## Finding the biaxial strain in the (100) plane at which CrWSi2Ge2 (Amm2) reaches a target strain normal to the plane

To find the biaxial strain in the (100) plane at which the strain normal to the plane of CrWSi2Ge2 (Amm2) is -0.59 %, within 0.06 %, I ran a series of calculations with MACE-MPA-0 in MACE 0.3.16. Runs are possible only at -2, -1, +1 and +2 %, so that is the set of settings to choose from.

The first run, at -1 %, gave 0.30 %. Since the value was too high and a crystal that is stretched in a plane usually gets thinner across it, the sensible next step was +1 %. It gave -0.29 %. From a linear estimate based on the last two runs, the target should lie near +2.0 %, so I went to the nearest available setting, +2 %, and got -0.57 %. Since this lies within the tolerance, the search was complete after three runs.